## Matching a required volume per atom within a set of crystals of space group P-6

The question is which of 14 crystals of space group P-6 has a volume per atom of 17.763 Å³, within 0.600 Å³. The volume per atom is calculated for one candidate at a time with PBE in VASP.

The mean atomic mass is already known for every candidate and is listed below.

| candidate | mean atomic mass (u) |
|---|---|
| Er2Mn12P7 | 57.6 |
| Ta2NbP3 | 91.3 |
| Pd6SiGeSn | 95.3 |
| TaNb2V3C6 | 49.3 |
| Lu2Co12As7 | 75.3 |
| CaZnGeSe3 | 69.2 |
| PrErCo12P7 | 58.7 |
| Ca5Ni9P7 | 45.0 |
| Nb2Co12P7 | 52.8 |
| Ni3Pd3Si2Ge | 69.3 |
| LaCeBr6 | 94.8 |
| Pt6SiGeSn | 154.4 |
| Ni6SiGeSn | 63.5 |
| TiTa2Nb2WN6 | 72.0 |

The choice was guided by a trend seen in earlier results for crystals of space group P-6: a higher mean atomic mass mostly comes with a larger volume per atom.

Ni3Pd3Si2Ge was calculated first and gives 13.116 Å³.

This is too low, so a crystal with a higher mean atomic mass is taken next: Ta2NbP3, with a mean atomic mass of 91.3 u. It gives 18.060 Å³.

A value of 18.060 Å³ is found for Ta2NbP3, which meets the target. Two runs were made.